There are 8 crystals of space group F-43m to choose from. We want one whose formation energy is -2.42 eV/atom, within 0.10 eV/atom, and we calculate one candidate at a time with PBEsol in GPAW.

The mean nearest-neighbour distance of each candidate has been calculated before. These results are collected below.

```
candidate  mean nearest-neighbour distance (Å)
NbCo4W                                   2.464
TiAgRhRu                                 2.671
MgGaAgPt                                 2.745
MgAl4CdO8                                1.948
MgSc4ZnO8                                2.043
Li2AgSb                                  2.837
GaInSb2                                  2.701
LiTiFePt                                 2.558
```

A trend from earlier results guides the choice. Among crystals of space group F-43m, those whose mean nearest-neighbour distance is larger mostly have a formation energy that is higher.

The first candidate is GaInSb2, which gives -0.09 eV/atom. The value is above the target. We therefore choose MgSc4ZnO8, which has a smaller mean nearest-neighbour distance of 2.043 Å, and obtain -3.17 eV/atom. The value is below the target. We therefore choose NbCo4W, which has a larger mean nearest-neighbour distance of 2.464 Å, and obtain -0.10 eV/atom. In all, three runs were made, and none produced the crystal we were after. The rule that steered the search, read together with these results, places the wanted mean nearest-neighbour distance between 2.043 Å and 2.464 Å. No untried candidate has a value there. The closest was MgSc4ZnO8, at -3.17 eV/atom.